Biaxial strain in the (0001) plane as a route to a target strain normal to the plane in LaRu3As2 (P6/mmm)

At what biaxial strain in the (0001) plane does the strain normal to the plane of LaRu3As2 (P6/mmm) reach -1.0 % within 0.1 %? Runs with MACE-MPA-0 in MACE 0.3.16 settle this. Calculations are available only at -1.6, -0.8, +0.8 and +1.6 %, so the answer must be chosen from these settings.

A first calculation at -1.6 % yields 1.0 %. Because a crystal that is stretched in a plane usually gets thinner across it, a value that is too high calls for a move to +0.8 %. That setting gives -0.5 %. A straight line through the last two runs reaches the target near +1.60 %. The nearest available setting, +1.6 %, gives -1.0 %. This agrees with the target of -1.0 % within the tolerance, so the search ends after three runs.

The following table summarizes every run in the sequence in which it was carried out.

```
strain (%)  normal strain (%)
-1.6                      1.0
0.8                      -0.5
1.6                      -1.0
```